**Search over biaxial strain in the (001) plane for a prescribed density of states near the Fermi level in YHf2Ta (Pmm2)**

Calculations with LDA in SIESTA were used to find the biaxial strain in the (001) plane that brings the density of states near the Fermi level of YHf2Ta (Pmm2) to 1.08 states/eV per atom within 0.01 states/eV per atom. The calculations used crystal structures that had been relaxed with PBE. Calculations are available only at -2.4, -1.6, -0.8 and 0 %.

The search starts at -0.8 %, with a result of 1.03 states/eV per atom. Since the result falls short of the target and one run does not indicate the direction, a second calculation was made at 0 %. It yields 1.01 states/eV per atom.

Drawing a straight line through the last two points places the target at about -2.80 %. The run at -2.4 %, the nearest available setting, gives 1.13 states/eV per atom. A linear estimate based on the last two runs gives about -1.40 %. Of the available settings, -1.6 % is closest. It yields 1.08 states/eV per atom. The deviation from the target of 1.08 states/eV per atom is within the tolerance, and the search ends after four runs.